We search 10 crystals of space group R-3m for one whose elastic constant C44 equals 96.2 GPa within 2.0 GPa. Each candidate in turn gets a calculation with SevenNet-l3i5 in SevenNet 0.13.0. The following table collects the volume per atom of the candidates, as earlier calculations give it.

| candidate | volume per atom (Å³) |
|---|---|
| NaAlO2 | 9.8 |
| Sn2CO | 15.0 |
| CsBiF4 | 20.4 |
| Ge2SeS | 21.6 |
| Li4Zn2SnPb | 17.5 |
| Mn2Ni4AuSi | 12.4 |
| Co2Ni2RuSi10 | 13.4 |
| Cs2Pb3Bi | 39.8 |
| AgBiO2 | 19.0 |
| ZrCr3N4 | 9.7 |

The choice follows a trend from earlier results for crystals of space group R-3m: those with a larger volume per atom mostly have a lower elastic constant C44. We begin with NaAlO2 and obtain 62.9 GPa. The value falls short, so the search moves to a smaller volume per atom. ZrCr3N4, at 9.7 Å³, returns 96.4 GPa. The crystal thus fulfils the condition, and the search ends after two runs.